Pressure as a control on the change in volume per atom of TiTaMoC3 (P3m1)

This section traces a search for the pressure at which the change in volume per atom of TiTaMoC3 (P3m1) equals −1.2 %, within 0.2 %, based on r2SCAN calculations performed in VASP. No settings other than 4, 8, 12 and 16 GPa were considered in the runs.

Starting at 12 GPa, the result is −3.5 %. As the result is too low and the direction of change is not yet known, a second calculation at 16 GPa follows, giving −4.6 %. Fitting a straight line to the last two results gives an estimate of about 3.6 GPa. The nearest available choice is 4 GPa, where the calculation returns −1.2 %. That result is close enough to the target, so no further runs are needed. In total the search took three runs.